The aim is to find the biaxial strain in the (110) plane at which GeO2 (Fd-3m) has a band gap of 1.921 eV within 0.030 eV, using AM05 calculations in SIESTA 5.4.2. Runs are available only at -2, -1, 0, +1 and +2 %.

We begin at 0 % and obtain 2.123 eV.
This is too high, and one run does not show which way to go, so a second run is made at +2 %. It gives 1.699 eV.
From the last two runs, a straight line places the target at roughly +1.0 %, so the nearest available setting, +1 %, is run next and gives 1.924 eV.
This meets the target of 1.921 eV within the allowed deviation. No further runs are needed.

The table below lists all runs described above in the order in which they were made.

| strain (%) | band gap (eV) |
|---|---|
| 0 | 2.123 |
| 2 | 1.699 |
| 1 | 1.924 |